The task is to set the pressure so that the Fermi velocity of TiWCN (R3m) is 6.782 ×10⁵ m/s, give or take 0.010 ×10⁵ m/s. We use MS2 calculations in VASP 6.6.1. The runs are limited to 0, 3, 6 and 12 GPa.

The first run is at 0 GPa. It gives 6.536 ×10⁵ m/s. The search started at one end of the range, and the result was too low. That leaves only the settings on one side. I chose 6 GPa for the next run. The result was 6.666 ×10⁵ m/s. The last two runs give a linear estimate of about 11.4 GPa. The nearest available setting is 12 GPa. It gives 6.777 ×10⁵ m/s. That is close enough to the target of 6.782 ×10⁵ m/s. The search stops here.